It is to be found which of 12 crystals that contain boron reaches an effective electron mass of 0.27 mₑ to within 0.01 mₑ. For this, PBEsol calculations in SIESTA 5.4.2 are run on one candidate at a time.

The minimum direct gap of each candidate, as known from earlier calculations, is listed in the following table.

| candidate | structure | minimum direct gap (eV) |
|---|---|---|
| ScBN2 | R3m | 2.581 |
| Al7BN8 | Cm | 4.078 |
| GaB2As2P | P3m1 | 1.373 |
| Al2InBN4 | P-42m | 2.060 |
| LiAgB2S4 | I-4 | 2.421 |
| InBN2 | R3m | 0.864 |
| InB2N3 | P3m1 | 0.444 |
| Ga3InB4O12 | R32 | 2.643 |
| AgGeBO4 | I-4 | 2.003 |
| AlB2As2P | P3m1 | 1.653 |
| GaB2PN2 | P3m1 | 1.164 |
| LiSnBO4 | I-4 | 2.952 |

Earlier results for crystals that contain boron show that those with a larger minimum direct gap mostly have a larger effective electron mass. This trend is used to guide the choice of candidates.

A first calculation was made for ScBN2, giving 1.22 mₑ. The last result lies above the target, which points to a crystal with a smaller minimum direct gap. InB2N3, at 0.444 eV, produces 0.27 mₑ. With this result, the crystal sought is identified, and the search is stopped.